Finding the share of Al replaced by Ga that gives Al3InO6 (R3) a wanted density

Our aim is to tune the share of Al replaced by Ga until the density of Al3InO6 (R3) equals 6.063 g/cm³ within 0.080 g/cm³, with every step computed using MACE-MPA-0 in MACE 0.3.16. The settings available for the runs are limited to 0, 33.3, 66.7 and 100 %.

A first calculation at 0 % returns 4.994 g/cm³.

With the first setting at the end of the range giving a value that is too low, there is only one direction left in which to look. The search therefore continues with 66.7 %, which yields 6.022 g/cm³.

This lies within the tolerance of the target, so the search ends here.